We have been working through 10 crystals that contain lutetium to find one with a bulk modulus of 31.49 GPa, within 4.00 GPa, by calculating the bulk modulus of each candidate in turn with MACE-MPA-0 in MACE. For each of the candidates, the formation energy is available from previous calculations, as shown below.

```
candidate,structure,formation energy (eV/atom)
Lu4MgZnPd2,R-3m,-0.553
LuInSi2O7,C2,-2.926
RbLuSO,R3m,-2.272
LuGa2InO6,Cm,-2.311
LuSc2N3,Immm,-1.937
LuGaIn2O6,P-6m2,-2.251
LuS,rock salt,-1.882
LuYHg6,R-3m,-0.283
La3Lu,Imm2,0.034
LuMg2,cubic Laves,-0.031
```

Earlier results for crystals that contain lutetium show that those with a higher formation energy mostly have a lower bulk modulus, and this was used to guide the choice of candidates.

For LuYHg6, the first candidate, the bulk modulus turned out to be 56.81 GPa. This is too high, so we turned next to a crystal with a higher formation energy, namely La3Lu, whose formation energy is 0.034 eV/atom. It gave 31.64 GPa. That matches the target of 31.49 GPa, and the search was complete.